**Search for the thickness of a film with (11-20) faces that gives TaN (WC type) a target density of states near the Fermi level**

At which thickness of a film with (11-20) faces does TaN (WC type) have a density of states near the Fermi level of 0.533 states/eV per atom? A deviation of up to 0.005 states/eV per atom is accepted. The search uses WC calculations run in SIESTA. Each crystal structure was first relaxed with PBE. The present values were calculated afterwards. No runs can be made at settings other than 4.4, 5.9, 7.4 and 8.9 Å.

The first setting is 5.9 Å. It yields 0.572 states/eV per atom. The value is too high. A single run cannot show the direction. So a second run is made at 7.4 Å, giving 0.533 states/eV per atom. The tolerance is met. The search concludes with two runs in total.